The minimum optical phonon frequency of Mg2Sn (antifluorite) depends on the pressure, and PBEsol runs in the unnamed code are used to find where it reaches 190 cm⁻¹, within 1 cm⁻¹. Runs are available only at the following settings: 0, 1, 2 and 3 GPa.

The first run, at 2 GPa, gives 205 cm⁻¹.

The value is above the target, and the direction is not yet known. A second run is made at 0 GPa, giving 190 cm⁻¹.

The target is met at 0 GPa, with 190 cm⁻¹. This took two runs.